I ask at which biaxial strain in the (0001) plane the volume per atom of CrCuS2 (R3m) reaches 15.86 Å³, within 0.03 Å³, and answer this with PBEsol calculations in Quantum ESPRESSO. For this question I was limited to 0, +1, +2 and +3 %.

The initial run at 0 % gives a value of 15.65 Å³. At this point my result was too low. It is known that stretching a crystal usually gives it more volume, so the next setting I chose was +2 %, and it yielded 16.06 Å³.

A straight line through the last two runs reaches the target at about +1.0 %. The nearest available setting is +1 %, which gives 15.87 Å³. The run at +1 % gives 15.87 Å³ and thus meets the target. In total, I needed three runs.